In this example, the question is at which biaxial strain in the (001) plane the minimum direct gap of Ti2SnPb3O9 (P4mm) reaches 2.413 eV, within 0.020 eV. To answer it, we run calculations with LDA in CP2K. For the geometry, the structures were taken as relaxed earlier with r2SCAN. In this tutorial, the only settings we can run are -2.4, -1.6, -0.8 and 0 %.

As a first run, we take -1.6 %. This gives 2.312 eV. Since the result is too low and a single run cannot show the direction, we try 0 % next, which gives 2.023 eV. A straight line through the last two runs reaches the target at about -2.16 %. The nearest available setting is -2.4 %, which gives 2.420 eV. We are now within the tolerance, which ends the search after three runs.